## Finding the strain along [010] under uniaxial stress that gives SnS (Pnma) a target band gap

At what strain along [010] under uniaxial stress does the band gap of SnS (Pnma) come to 0.82 eV, within 0.01 eV? To find out, we ran AM05+SOC calculations in VASP 6.6.1 at several settings. The geometries were taken from an earlier relaxation with HSE06. The settings open to us are -2.25, -1.5, -0.75 and 0 %, and no runs are possible in between.

A first run at 0 % comes out at 0.91 eV.
The first run used the setting at the very end of the range, and its result came out too high. That leaves only the settings on one side of it, so the next run used -1.5 %, which gave 0.83 eV.
With that, the result sits within the tolerance of the target, and the search closes after two runs.